**A computational search of crystals that contain chromium for a specified bulk modulus**

Which of 9 crystals that contain chromium has a bulk modulus of 284 GPa, within 9 GPa? We calculate the bulk modulus one candidate at a time with PBE in VASP 6.6.1. The table lists the formation energy for every candidate, taken from previous calculations.

\begin{tabular}{lrr}
\hline
candidate & structure & formation energy (eV/atom) \\
\hline
NbCr2MoN2 & P4mm & -0.53 \\
HfCrN2 & P4/mmm & -1.11 \\
TaCrO4 & Cmmm & -2.46 \\
CsLiCrO4 & F-43m & -2.10 \\
CrW3 & Fm-3m & 0.06 \\
CrAgS2 & R3m & -0.48 \\
TiCrH & Amm2 & -0.05 \\
Ca2CrWO8 & I-4m2 & -2.52 \\
CrFeB8 & P2/m & -0.25 \\
\hline
\end{tabular}

For crystals that contain chromium, a higher bulk modulus has mostly been found together with a higher formation energy, and the selection relies on this. We start with TiCrH, which gives 166 GPa. The value is too low. Next comes CrW3, with a higher formation energy of 0.06 eV/atom, giving 288 GPa. No further candidates need to be examined, since this crystal meets the tolerance.